At what share of Sc replaced by Al does the lattice parameter a of YSc4N5 (I4/m) reach 6.6850 Å, to within 0.0300 Å? In this example we answer that question with SevenNet-0 calculations in SevenNet. Runs are possible at 0, 25, 50 and 100 %, and at no other settings in between or beyond these.

At 50 %, the first run comes out at 7.0144 Å. Since the result is too high and one point tells us nothing about the direction, we add a run at 0 %. This gives 7.2691 Å. The result moved away from the target, so we turn round and try 100 %, which gives 6.6962 Å. That is close enough to the target of 6.6850 Å, and we can stop.

To sum up, the following table gathers the runs described so far, listed in the order in which they were done.

| share replaced (%) | a (Å) |
|---|---|
| 50 | 7.0144 |
| 0 | 7.2691 |
| 100 | 6.6962 |